Which of the 9 crystals that contain aluminium has a Grüneisen parameter of 1.763, to within 0.050? The Grüneisen parameter is calculated for one candidate at a time with PET-OMAD-S in UPET 0.3.1. The shear modulus of each candidate is known from earlier calculations and is listed below.

| candidate | structure | shear modulus (GPa) |
|---|---|---|
| Al2GaSb2As | I-4m2 | 30 |
| Al2GaSbAs2 | I-4m2 | 32 |
| Al2CoOs | P4/mmm | 119 |
| Al3Co | P4/mmm | 40 |
| Al2SbAs | P3m1 | 29 |
| Al2PN | P3m1 | 45 |
| VAlFe2 | Heusler | 130 |
| Al4SbAs2P | P-42m | 35 |
| AlNi | C2/m | 70 |

Earlier results for crystals that contain aluminium show that those with a higher shear modulus mostly have a larger Grüneisen parameter, and this guides the choice of the next candidate.

1. The search starts with Al2PN. Its Grüneisen parameter comes out at 0.777.
2. The last result is short of the target, so the search moves to Al2CoOs, which has a higher shear modulus (119 GPa). It returns 1.748.

The value is close enough to 1.763, so this is the crystal required.